Which of 11 crystals that contain zirconium reaches a formation energy of −0.554 eV/atom within 0.050 eV/atom? We answer this by calculating each candidate in turn with PET-OMat-S in UPET 0.3.1.

The table below lists the mean nearest-neighbour distance of every candidate from earlier calculations.

```
candidate   structure  mean nearest-neighbour distance (Å)
Zr3CN             R3m                               2.2807
Zr3Hf2In        P-6m2                               3.1381
ZrTaNb2Si8       C222                               2.5892
ZrHf2Nb2N5       Imm2                               2.2292
Zr2NiPd        P4/mmm                               2.8134
ScZrN2         P4/mmm                               2.2717
ZrNb2MoN4        P3m1                               2.2349
ZrVC2           P-6m2                               2.1373
ZrTi2TaSi4       Pmmm                               2.6050
ZrTiSi2          Pmmn                               2.6263
ZrHfInC         P-6m2                               2.5053
```

The choice follows a trend in earlier results for crystals that contain zirconium: a larger mean nearest-neighbour distance usually comes with a higher formation energy.

We begin with ZrNb2MoN4, which gives −0.902 eV/atom. Since the value lies below the target, we choose a larger mean nearest-neighbour distance and calculate ZrHfInC (2.5053 Å), which gives −0.744 eV/atom. A linear estimate from the last two results suggests a mean nearest-neighbour distance of about 2.8305 Å. Among those left, Zr2NiPd is nearest, at 2.8134 Å. Its result is −0.476 eV/atom. From a linear estimate, the target lies at a mean nearest-neighbour distance of about 2.7237 Å. Among the candidates left, ZrTiSi2 is closest with 2.6263 Å, giving −0.563 eV/atom. This crystal is the one the search looks for, so it ends here.